This work finds, by r2SCAN-L calculations with VASP 6.6.1, the strain along [111] under uniaxial stress for which the volume per atom of Al2Ir (antifluorite) equals 16.651 Å³ to within 0.010 Å³. The accessible settings are limited to -2, -1, 0, +1 and +2 %.

The first run, at +2 %, gives 16.842 Å³.

The value so far is too high. Since stretching a crystal usually gives it more volume, the next run uses +1 % and gives 16.796 Å³.

A straight line through the last two runs reaches the target near −2.2 %. The nearest available setting, −2 %, gives 16.645 Å³.

Agreement with the target of 16.651 Å³ is within the tolerance, which concludes the search after three runs.

Below, the runs appear in the order in which they were made.

```
strain (%)	volume per atom (Å³)
2	16.842
1	16.796
-2	16.645
```